For 11 crystals that contain germanium, the question is which one has a maximum zone-centre phonon frequency without LO shift of 153 cm⁻¹, give or take 20 cm⁻¹. The maximum zone-centre phonon frequency without LO shift of each candidate is calculated in turn with MACE-MPA-0 in MACE 0.3.16. Earlier calculations give the mean nearest-neighbour distance for every candidate, as listed here.

| candidate | mean nearest-neighbour distance (Å) |
|---|---|
| W2Si3Ge (Cm) | 2.6124 |
| Zr6GeSnC6 (R3m) | 2.2032 |
| GeO2 (P6_222) | 1.7501 |
| Ni4Pt4Ge3Sn5 (Pm) | 2.5708 |
| Co7PtSiGe7 (Cm) | 2.3417 |
| Ni6Si2Ge (P-62m) | 2.3683 |
| Ge3Te2S (I4/mmm) | 2.8038 |
| PtIr7SiGe7 (Cm) | 2.4713 |
| GePb3C2 (C222_1) | 2.4016 |
| Pt4SiGe3 (I4mm) | 2.4854 |
| Ti2NbSi4Ge2 (C222) | 2.5550 |

Guided by earlier results for crystals that contain germanium, the search assumes that a larger mean nearest-neighbour distance mostly means a lower maximum zone-centre phonon frequency without LO shift. The search begins with Ti2NbSi4Ge2, which gives 358 cm⁻¹. The result exceeds the target. Moving to a larger mean nearest-neighbour distance, the next candidate is Ge3Te2S (2.8038 Å), which gives 159 cm⁻¹. This crystal is the one that was looked for, found after two runs.